We searched for the share of Hg replaced by Bi that brings the lattice parameter a of Hg4TeS3 (P-4m2) to 4.616 Å within 0.020 Å, using PBEsol in VASP 6.6.1. Runs are available only at 0, 6.25, 12.5 and 25 %.

The run at 0 % comes first and gives 4.291 Å.

With the first run at an extreme setting and its value too low, the search can only continue to one side. 12.5 % gives 4.407 Å.

Continuing in the same direction to 25 % gives 4.611 Å, since the last step was not enough.

That matches 4.616 Å within tolerance, so the search stops here, after three runs.